Among 9 crystals that contain ruthenium, which one has an elastic constant C12 of 218 GPa, within 4 GPa? r2SCAN calculations in VASP 6.6.1 are run for one candidate at a time. The formation energy of each candidate is known from earlier calculations. The table lists them.

```
candidate	formation energy (eV/atom)
AlRu (CsCl type)	-0.728
Al2Ru (I4/mmm)	-0.756
AlRu2Mo (Heusler)	-0.359
BaRuO3 (cubic perovskite)	-2.060
NiRu (P4/mmm)	0.180
Al4Co2AgRu (I4/mmm)	-0.453
AlCu2Ru (Heusler)	-0.042
RuGe (CsCl type)	-0.224
ThRu2Ge2 (I4/mmm)	-0.754
```

In earlier data on crystals that contain ruthenium, candidates whose formation energy is higher mostly also have an elastic constant C12 that is higher. The next pick relies on this.

1. Run 1 is AlCu2Ru. Its elastic constant C12 comes out as 192 GPa.
2. Below the target. A higher formation energy is needed, so NiRu comes next, with 0.180 eV/atom. Its result is 217 GPa.

This crystal meets the target. Done.